This search looks for a crystal with a minimum optical phonon frequency of 241 cm⁻¹, within 7 cm⁻¹, among 14 crystals with the Heusler structure. The minimum optical phonon frequency is calculated with LDA in SIESTA, one candidate at a time.

Each candidate has a mean nearest-neighbour distance from earlier calculations. These values are collected in the following table.

```
candidate,mean nearest-neighbour distance (Å)
MnAlRu2,2.54
Al2CoRh,2.50
NaLi2Pb,2.96
LiAl2Pd,2.60
CsNa2As,3.26
CsNa2Bi,3.45
LiAl2Cu,2.57
VAlFe2,2.42
AlRu2W,2.62
Li2CdPb,2.87
Sc2ZnIr,2.76
NbAgRu2,2.69
FeOs2Sn,2.67
TiNbRu2,2.67
```

Earlier results for crystals with the Heusler structure show that those with a larger mean nearest-neighbour distance mostly have a lower minimum optical phonon frequency. This guides the choice of candidates.

Candidate one is TiNbRu2. It yields 184 cm⁻¹. The value is too low. VAlFe2 is calculated next, because its mean nearest-neighbour distance of 2.42 Å is smaller. The result is 240 cm⁻¹. The sought crystal has been found. No further candidates are checked.